Looking through crystals that contain thallium for a suitable minimum direct gap

There are 8 crystals that contain thallium to choose from, and the one wanted has a minimum direct gap of 2.09 eV, to within 0.20 eV. Its minimum direct gap is found by calculations with PBE0@PBE in GPAW, done for one candidate after another. For the relaxation of the crystal structures, r2SCAN was used, a different method from the one behind these values.

The table below lists the known mean atomic mass for each of the candidates.

| candidate | structure | mean atomic mass (u) |
|---|---|---|
| CaTlF3 | cubic perovskite | 60 |
| Ba2TlPCl2 | P-6m2 | 97 |
| Tl3GeF7 | P4/mbm | 74 |
| Tl2SiF6 | Fm-3m | 61 |
| Tl2AgBiCl6 | Fm-3m | 94 |
| TlBiS2 | R-3m | 119 |
| Tl2SnCl6 | Fm-3m | 82 |
| TlSbO3 | R-3 | 75 |

Earlier results for crystals that contain thallium show that those with a higher mean atomic mass mostly have a lower value of the minimum direct gap. This was used to guide the choice of candidates.

The search starts with Tl2SiF6, which gives 6.75 eV. The result lies above the target, so TlBiS2 is tried next, as its mean atomic mass is higher (119 u). It gives 1.41 eV. The result lies below the target, so Ba2TlPCl2 is tried next, as its mean atomic mass is lower (97 u). It gives 2.04 eV. This is within the tolerance of the target, so this crystal is the one that was looked for.